Which of 9 films with (100) faces that contain phosphorus has a work function of 5.171 eV, within 0.080 eV? Candidates are calculated one after another with r2SCAN in VASP. From previous calculations, the mean nearest-neighbour distance is available for each candidate. These values are given below.

| candidate | crystal structure | film | mean nearest-neighbour distance (Å) |
|---|---|---|---|
| LuCoCuP2(100) | I-4m2 | 3.8 Å | 2.2689 |
| CrP2(100) | C2/m | 10.6 Å | 2.3028 |
| NiSi2P3(100) | Imm2 | 5.2 Å | 2.2023 |
| NbP2(100) | C2/m | 7.7 Å | 2.3798 |
| CoP(100) | Pnma | 10.0 Å | 2.1717 |
| ZrNiP2(100) | P4/nmm | 5.4 Å | 2.3673 |
| P3N5(100) | Imm2 | 5.2 Å | 1.5634 |
| B3P2N(100) | Imm2 | 4.5 Å | 1.6570 |
| NbAsP(100) | C2/m | 11.9 Å | 2.4458 |

In choosing among the candidates, use is made of the observation that, for films with (100) faces that contain phosphorus, a larger mean nearest-neighbour distance mostly goes with a smaller work function.

The search starts with NbP2(100), for which 3.788 eV is obtained. Since the value is too low, B3P2N(100) is calculated next for its smaller mean nearest-neighbour distance of 1.6570 Å. The result is 5.816 eV. Too high. A larger mean nearest-neighbour distance is chosen next, that of CoP(100) (2.1717 Å), which yields 5.214 eV. This crystal is therefore the one that was sought, and the search ends.